## Choosing the biaxial strain in the (001) plane that gives Zr2TiPb3O9 (Pm) its target mean nearest-neighbour distance

The mean nearest-neighbour distance of Zr2TiPb3O9 (Pm) is to be brought to 2.0495 Å, within 0.0007 Å, by choosing the biaxial strain in the (001) plane. Each run is a PBEsol calculation in Quantum ESPRESSO. The runs are restricted to -2, -1, 0, +1 and +2 %, and no other settings are available.

Starting at 0 %, the calculation gives 2.0456 Å. So far the result is too low, and stretching a crystal usually moves its atoms apart. This points to +1 %, where we obtain 2.0495 Å. That is close enough to the target, so we stop here.